The aim here is to find the share of Zn replaced by Hg at which ZnTe (zinc blende) has a volume per atom of 33.0 Å³, give or take 0.3 Å³, using calculations with PBEsol in VASP. Any answer has to come from a short list, since runs are available at 0, 25, 50, 75 and 100 % and nowhere in between.

Starting at 0 %, we obtain 27.9 Å³. The search began at an extreme setting, and the result came out too low. That leaves settings on one side only. Trying 50 % next gives 31.1 Å³. Drawing a straight line through the two most recent results puts the target near 80 %. We run at 75 %, the closest setting on offer, and get 32.8 Å³. That is within the tolerance, so the search stops here.